For In4GeTe6S (P-3m1), the volume per atom depends on the biaxial strain in the (0001) plane. Runs with rev-vdW-DF2 in Quantum ESPRESSO 7.5 are used to find where it equals 28.82 Å³, within 0.05 Å³. The available runs are limited to -3, -2, -1 and 0 %.

Starting at -2 %, we obtain 28.93 Å³.
At this stage the value is too high. Because stretching a crystal usually gives it more volume, the search moves to -3 %. The result is 28.66 Å³.
The results for -3 % and -2 % enclose the target of 28.82 Å³. These two settings are adjacent among those available. Neither is close enough to the target. The better of the pair is -2 %, at 28.93 Å³. A straight line through both results crosses the target at roughly -2.4 %.